The pressure giving a mean nearest-neighbour distance of 2.332 Å ± 0.002 Å for Si (diamond) is sought. Runs are made with AM05 in SIESTA. Runs are possible only at the following settings: 0, 1, 2 and 4 GPa.

The search begins at 0 GPa, which gives 2.365 Å. The value so far is too high. Since pressure usually brings the atoms closer together, the next setting was taken on the side this indicates: 1 GPa, which gave 2.357 Å.

The linear estimate is about 4.1 GPa. Nearest setting: 4 GPa. Result: 2.333 Å. This meets the target of 2.332 Å within the tolerance. No further runs were made.